### Finding the biaxial strain in the (001) plane that gives SiC (zinc blende) a chosen lattice thermal conductivity at 300 K

Goal: a lattice thermal conductivity at 300 K of 490.91 W/(m K) for SiC (zinc blende), within 3.00 W/(m K), by choosing the biaxial strain in the (001) plane. Method: PBEsol, run in GPAW. Only the settings -0.5, 0, +0.5 and +1 % are open to us.

The first run, at 0 %, gives 477.46 W/(m K).

We are below the target. To learn the direction, a second run is needed. At -0.5 % it gives 492.71 W/(m K). This meets the target within the tolerance. The search took two runs.